The question is at which strain along [111] under uniaxial stress the mean nearest-neighbour distance of CoN (zinc blende) reaches 1.780 Å, within 0.001 Å. I answered it with LDA calculations in GPAW. We can run the calculations at -3.6, -2.4, -1.2 and 0 % and at no other setting.

Starting at −1.2 %, the result is 1.798 Å. So far the value is too high. The next setting follows from the fact that stretching a crystal usually moves its atoms apart, which points to −3.6 %. Its result is 1.780 Å. With this result inside the tolerance, the search is complete after two runs.